This entry seeks the strain along [001] under uniaxial stress at which Lu2TaNbO8 (Immm) has a volume per atom of 12.7 Å³. A deviation of 0.1 Å³ is accepted. The runs use r2SCAN in VASP. Runs are available only at the following settings: -1.2, 0, +1.2 and +2.4 %.

At +2.4 % the result is 13.1 Å³.

The value so far is too high. It is known that stretching a crystal usually gives it more volume. The next setting is chosen on the side this points to. That setting is 0 %. It gives 12.9 Å³.

The last step went the right way but not far enough. The next run is further on, at -1.2 %. It gives 12.7 Å³.

This value counts as a match for the target of 12.7 Å³. The search ends here.

The table below lists all runs in the order in which they were made.

```
strain (%)  volume per atom (Å³)
2.4                         13.1
0                           12.9
-1.2                        12.7
```